**Pressure needed for TiReSeS3 (P3m1) to reach a target lattice parameter c**

The task was to find the pressure at which the lattice parameter c of TiReSeS3 (P3m1) reached 11.589 Å, within 0.030 Å. This was determined with PBE+D3(BJ) calculations in VASP. Runs were possible only at 0, 1.5, 3 and 6 GPa.

The first run, at 0 GPa, gave 11.766 Å. Because pressure usually shortens the lattice parameters, and because the value so far was too high, the search continued with 3 GPa. This run gave 11.430 Å.

A straight line through the last two runs reached the target at about 1.6 GPa. The nearest available setting was 1.5 GPa, which gave 11.571 Å. This satisfied the target value, 11.589 Å, within the tolerance. The search was stopped after three runs.